The question addressed here is which pressure gives Cs2Pb2I3Cl3 (P-4m2) a lattice parameter c of 12.0113 Å, with a tolerance of 0.0300 Å. The answer is obtained from PBE calculations in VASP. The set of admissible settings is restricted to 0, 1.5, 3 and 6 GPa.

The first run, at 0 GPa, gives 12.2455 Å.

At this stage the result is too high. It is known that pressure usually shortens the lattice parameters. The search therefore moves to 3 GPa, where the calculated value is 11.8247 Å.

On a linear estimate from the last two runs, the target lies near 1.7 GPa. The closest setting available is 1.5 GPa, and the result there is 12.0027 Å.

As this lies within the tolerance, the search terminates here.